Our question is this: which pressure brings the band gap of Si7Ge (Amm2) to 0.367 eV, to within 0.006 eV? To find out, we run calculations with PBEsol in GPAW. The available settings are 0, 1.5, 3, 4.5 and 6 GPa, and runs can only be done at these values.

At 0 GPa, the first calculation gives 0.380 eV.

Here is what we know so far: the first run used the end of the range, and its value is too high. The remaining settings all lie on one side of it. Trying 3 GPa next, we get 0.322 eV.

The target lies between the results at 0 GPa and 3 GPa, so the next run is at 1.5 GPa, which lies between them. It gives 0.351 eV.

No setting hits the target of 0.367 eV. It falls between the results for 0 GPa and 1.5 GPa, which sit next to each other, yet both miss by more than the tolerance. The nearest result comes from 0 GPa: 0.380 eV. Drawing a straight line between the two gives an estimate of about 0.7 GPa.